The question here is at which number of layers the work function of TaTe2 (P6_3/mmc) reaches 4.857 eV, within 0.008 eV. We answer it with PBE+D3(BJ) calculations in VASP. Runs can only be done at the following settings: 1, 2, 3 and 5 layers.

We start at 5 layers and get 5.013 eV.

With the first run at one end of the range and its value too high, the remaining choices all lie on one side. Running 2 layers gives 4.960 eV.

Right direction, but still short of the target. We continue to 1 layer and get 4.862 eV.

This falls inside the tolerance, so the search is finished.